**Progress on matching a set volume per atom among crystals of space group Imm2**

Which of 13 crystals of space group Imm2 has a volume per atom of 18.8 Å³, within 0.6 Å³? To answer this, we calculated the volume per atom of the candidates one at a time, with SevenNet-l3i5 in SevenNet. The table below gives the mean atomic mass of each candidate, which was known before the search began.

```
candidate    mean atomic mass (u)
Hf2Ti2VN5                      57
SrRu2PbO6                      59
Cd6SiGeO2                      81
CaHfAl2O6                      37
ZrNbSnPbO6                     61
Al2Ga2InSb5                    92
SrCaTi2O6                      32
Zr2SiGeO8                      34
Co3Pd                          71
HfAl2PbO6                      54
Ba2Si3Ge                       72
YSc2AlInN5                     39
TaNb5As2P4                     77
```

The selection was guided by the trend seen earlier for crystals of space group Imm2, in which a higher mean atomic mass mostly comes with a larger volume per atom.

We began with CaHfAl2O6 and obtained a volume per atom of 10.1 Å³.

Since the value lay below the target, the next candidate was ZrNbSnPbO6, which has a higher mean atomic mass of 61 u, and its calculation returned 14.6 Å³.

From a linear estimate based on the last two results we expected the target near a mean atomic mass of 83 u, so we took Cd6SiGeO2, the closest remaining candidate at 81 u, and obtained 19.1 Å³.

The search therefore stopped with this crystal as the one being looked for.